EAM calculations in LAMMPS locate the biaxial strain in the (11-20) plane that gives AuPd (R-3m) a density of 15.482 g/cm³, within 0.030 g/cm³. We can run calculations only at -3, -1.5, 0, +1.5 and +3 %.

The search begins at 0 %, which gives 15.899 g/cm³. The current result is too high, and stretching a crystal usually lowers its density. The search therefore tries +1.5 % next and obtains 15.703 g/cm³.

The linear estimate from the last two runs puts the target near +3.2 %. We run the closest setting, +3 %, and get 15.475 g/cm³. That result meets the tolerance, and the search ends after three runs.

For reference, the table lists each run described above in order of execution.

```
strain (%)  density (g/cm³)
0                    15.899
1.5                  15.703
3                    15.475
```